At what strain along [001] under uniaxial stress does NaLiSb2Se4 (Pmm2) attain a minimum direct gap of 0.37 eV, to within 0.01 eV? Calculations with PBE in SIESTA 5.4.2 are used to answer this. The calculations were performed on structures that had been relaxed with r2SCAN beforehand. Within this study, a crystal can be evaluated at -1, 0, +1 and +2 % only.

The initial setting is 0 %. This gives 0.32 eV. This is below the target, and a single run does not show in which direction to move. A second run is therefore made at +1 %, giving 0.35 eV. A linear estimate from the last two runs places the target near +1.7 %. The closest setting available is +2 %, which yields 0.37 eV. The target of 0.37 eV is thereby met within the tolerance, and the search stops here.